The aim is to find the share of Ga replaced by Al at which the band gap of Ga3InP4 (Cm) equals 1.177 eV, within a tolerance of 0.010 eV. The calculations use PBEsol in SIESTA 5.4.2. The crystal structures had been relaxed beforehand with PBE. The set of settings at which calculations were possible is limited to 0, 33.3, 66.7 and 100 %.

A first run is made at 100 %, giving 1.578 eV.
A value that is too high at an extreme setting leaves only one direction open. Accordingly, 66.7 % was examined next, and it gave 1.210 eV.
Since the last step fell short, the next run proceeds further in the same direction, to 33.3 %. It gives 1.175 eV.
With this result inside the tolerance, the search is complete after three runs.
The runs, when interpolated, suggest that the value would equal 1.177 eV exactly at about 35.2 %.